Which of 14 crystals that contain palladium has a density of 8.3 g/cm³, to within 0.2 g/cm³? We calculate the density with PET-OMat-S in UPET 0.3.1, one candidate at a time.

For every candidate the mean atomic mass is known beforehand, and we list it below.

| candidate | structure | mean atomic mass (u) |
|---|---|---|
| Co3PdPt3 | R3 | 124.1 |
| Ni2PdRuSi2Ge2 | Pm | 65.8 |
| FeCo2Pd2 | R3m | 77.3 |
| Ti2TaNiPd2Ge3 | Amm2 | 85.1 |
| Fe3Co3NiPd2 | P31m | 68.4 |
| CuPd3 | Cu3Au type | 95.7 |
| CoNiPd2O4 | C2/m | 49.3 |
| NiPd5 | P-3m1 | 98.5 |
| La4NiPdO8 | C2/m | 60.6 |
| NiPdPt4Si3 | Pm | 114.4 |
| Cu3Ag7Pd2Sn4 | Pm | 102.1 |
| Ni4Pd3Si | Pm | 72.8 |
| CoNiPdPt | Pmmm | 104.8 |
| NiCuPdSn | Pmm2 | 86.8 |

To choose the next candidate, we use a trend seen in earlier results for crystals that contain palladium: where the mean atomic mass is higher, the density is mostly higher as well.

Our first candidate, FeCo2Pd2, has a density of 9.8 g/cm³.

Since we are above the target, we choose a crystal with a lower mean atomic mass. Ni2PdRuSi2Ge2, at 65.8 u, gives 7.8 g/cm³.

A linear estimate from the last two results points to a mean atomic mass of about 68.7 u. Of those left, Fe3Co3NiPd2 is nearest at 68.4 u. It gives 9.3 g/cm³.

With three runs completed, the search has found nothing, and it is worth seeing why it stops. The rule guiding the search, applied to the results so far, calls for a mean atomic mass between 65.8 u and 68.4 u when aiming at 8.3 g/cm³. No untried candidate falls between those values. The closest we came was 7.8 g/cm³, for Ni2PdRuSi2Ge2.